For Hf2SiGeO8 (I-4), we want the biaxial strain in the (001) plane at which its minimum direct gap equals 4.596 eV within 0.010 eV. Runs with PBEsol in CP2K settle this. All structures used here had first been relaxed with r2SCAN. The settings available for the runs were 0, +0.5, +1 and +1.5 %, and no others.

The first run, at 0 %, gives 4.678 eV. Our first run used the outermost setting there is, and the value it gave is too high. That leaves just one side to explore, so we move on to +0.5 %, which yields 4.595 eV. The result is within the tolerance, so the search is complete after two runs in total. Interpolation between the runs puts the point of exactly 4.596 eV at about +0.494 %.